# Films that contain antimony: search by surface energy

The goal is to find, among 13 films that contain antimony, one with a surface energy of 0.332 J/m² ± 0.030 J/m². Each candidate is calculated with SevenNet-l3i5 in SevenNet.

Earlier calculations give the following values of mean nearest-neighbour distance for the candidates.

```
candidate           crystal structure    film  mean nearest-neighbour distance (Å)
FeSb2(010)                       Pnnm  12.9 Å                                 2.55
FeSbAs(100)                    Pmn2_1   4.6 Å                                 2.38
TiFeSb4(100)                     I422  10.0 Å                                 2.65
CuSbSe2(010)                     Pnma   6.1 Å                                 2.44
Ga5BiSb4(11-20)                   R3m   4.4 Å                                 2.66
TlSbTe2(11-20)                   R-3m   9.0 Å                                 2.98
Li2PtSb(110)                    F-43m   4.5 Å                                 2.61
K2BiSbTe4(010)                   C2/m   4.5 Å                                 3.02
AlGa2SbAs2(100)                Pmn2_1   8.2 Å                                 2.49
Sb3N5(001)                       Cmcm  10.4 Å                                 2.06
GaInSb2(11-20)                   P3m1   8.9 Å                                 2.71
Nd2SbO2(101)                   I4/mmm   3.8 Å                                 2.43
GeSb2Te2Se2(10-11)               R-3m   3.5 Å                                 2.73
```

Among films that contain antimony, a larger mean nearest-neighbour distance has mostly gone with a lower surface energy in earlier results. The search uses this to pick candidates.

The search begins with Sb3N5(001), whose surface energy is 1.335 J/m². Since the value is too high, we choose GeSb2Te2Se2(10-11), whose mean nearest-neighbour distance is larger at 2.73 Å. The result is 0.227 J/m². The last two results, on a straight line, reach the target at a mean nearest-neighbour distance of about 2.67 Å. We take Ga5BiSb4(11-20) (2.66 Å), the nearest remaining, and get 0.345 J/m². With this result, the sought crystal is found and the search is complete.